## Finding a target volume per atom among crystals of space group P-3m1

Among 14 crystals of space group P-3m1, we look for a volume per atom of 24.73 Å³. A deviation of up to 0.70 Å³ is accepted. Candidates are calculated one by one with rSCAN, using VASP. We already have the mean atomic mass for all candidates. They are listed here.

```
candidate,mean atomic mass (u)
YAl2N3,30.82
Y2AlN3,41.14
HfTa,179.72
Ba3Zr2TiO9,52.42
ScTa,112.95
Ba3Zr2HfO9,61.13
Cs2PdC2,79.25
NaLi2LaSb2,69.88
Fe3Co2Ni,57.35
MgBe2P2,20.86
Mg3Sb2,63.29
HfPdTe4,132.55
K2PdC2,41.73
Sn3TeSe2,106.95
```

In crystals of space group P-3m1, mean atomic mass and volume per atom mostly rise together: a higher mean atomic mass goes with a larger volume per atom. Earlier results show this, and we use it here.

First candidate: Y2AlN3. Result: 12.45 Å³. Below the target. Next candidate: Sn3TeSe2, with a higher mean atomic mass of 106.95 u. Result: 28.78 Å³. A straight line through the last two results puts the target at a mean atomic mass of about 90.63 u. Of the remaining candidates, Cs2PdC2 comes nearest (79.25 u). It gives 29.53 Å³. The result for Cs2PdC2 moved away from the target. This goes against the rule of thumb. So mean atomic mass is not all that counts. The search goes on. Since the result is too high, we choose a crystal with a lower mean atomic mass. This is Ba3Zr2TiO9, at 52.42 u. Its result is 14.07 Å³. From a straight line through the two most recent points, a mean atomic mass of about 70.92 u is expected to meet the target. Among those left, NaLi2LaSb2 (69.88 u) is nearest, and its result is 24.67 Å³. So the search ends with this crystal, close enough to 24.73 Å³.